Search over pressure for a target lattice parameter a in TaNbN2 (P3m1)

For TaNbN2 (P3m1), we look for the pressure that gives a lattice parameter a of 3.1179 Å within 0.0030 Å, using PBEsol calculations in VASP. Runs are possible only at 0, 2.5, 5 and 10 GPa, and the search therefore stays within this set.

The first run, at 10 GPa, gives 3.0830 Å. So far the value is too low. We know that pressure usually shortens the lattice parameters. The next run therefore uses 2.5 GPa and returns 3.1237 Å. We narrow the range between 2.5 GPa and 10 GPa with a run at 5 GPa. It yields 3.1097 Å. Between the adjacent settings 2.5 GPa and 5 GPa the result passes the target of 3.1179 Å, but neither value is close enough. The best available is 2.5 GPa, which gives 3.1237 Å. A linear estimate puts the target at about 3.5 GPa.